In this exercise we ask at which biaxial strain in the (001) plane the density of LaSc (P4/mmm) reaches 5.300 g/cm³, within 0.007 g/cm³. We answer it with PBEsol calculations in GPAW 26.7.0. For this exercise, a calculation can be done at -2, -1, 0, +1 and +2 %, but not in between or beyond these values.

At +2 %, the first calculation gives 5.275 g/cm³. So far the result is too low. Here it helps that stretching a crystal usually lowers its density. Following that, we move to +1 %, which gives 5.297 g/cm³. That is within the tolerance of the target, so no further runs are needed.